Target: an ionisation energy of 8.358 eV, within 0.100 eV. Candidates: 10 single layers. Method: PBEsol in ABINIT 10.8.3, one candidate at a time. Earlier calculations provide the band gap for all candidates, as listed here.

\begin{tabular}{lr}
\hline
candidate & band gap (eV) \\
\hline
GeBr2 & 2.2 \\
GeI2 & 2.0 \\
MoSe2 & 1.6 \\
HfSnS4 & 0.3 \\
GeCl2 & 2.5 \\
Al2PN & 0.9 \\
TiO2 & 2.8 \\
ZrHf2S6 & 1.1 \\
GaTe & 1.5 \\
LiBrO4 & 3.3 \\
\hline
\end{tabular}

For single layers, earlier results link the two properties. Those with a larger band gap mostly have a higher ionisation energy. The next candidate is chosen on this basis. First candidate: Al2PN. Result: 4.620 eV. This falls short. The next candidate, LiBrO4, has a larger band gap of 3.3 eV. Its result is 8.292 eV. This is the crystal the search looked for.